Finding the thickness of a hydrogen-capped film with (10-10) faces that gives C (P6_3/mmc) a target minimum direct gap

Using VASP at the PBE+D3(BJ) level, we searched for the thickness of a hydrogen-capped film with (10-10) faces giving C (P6_3/mmc) a minimum direct gap of 2.04 eV, within 0.02 eV. Calculations can only be run at the following settings: 4.3, 6.5, 8.7 and 10.8 Å.

A first calculation at 8.7 Å yields 2.15 eV.

That is too high, and one run does not show which way to go, so we tried 10.8 Å next, which gives 2.05 eV.

That meets the tolerance, and the search finishes after two runs.